Using PBEsol in GPAW 26.7.0, we searched for the biaxial strain in the (0001) plane at which the band gap of ScIn3O6 (R3) equalled 1.99 eV within 0.02 eV. The available settings were -1.5, 0, +1.5 and +3 %, and no calculations were made between or beyond them.

Starting at 0 %, we found 2.13 eV.

As the first value was too high and its trend unknown, a second run was made at +3 %, which gave 1.81 eV.

Treating the last two results as lying on a straight line gave an estimate of about +1.3 %, so the next run was made at +1.5 %, yielding 1.99 eV.

The result was close enough to 1.99 eV, within the tolerance, and the search stopped here.